Let us find the biaxial strain in the (010) plane at which BiSBr (Pnma) reaches an in-plane stress of 0.758 GPa, to within 0.080 GPa. We try settings one at a time, calculating each with GPAW at the PBE+D3(BJ) level. Only the settings -2, -1, +1 and +2 % are open to us, so we work with these.

Our first try is at -1 %, and it comes out at -0.436 GPa. The current value is too low, and more stretching needs more tensile stress. Both together point to +2 % as the next setting. Running it gives 0.728 GPa. The result falls within the tolerance, so the search is finished after two runs.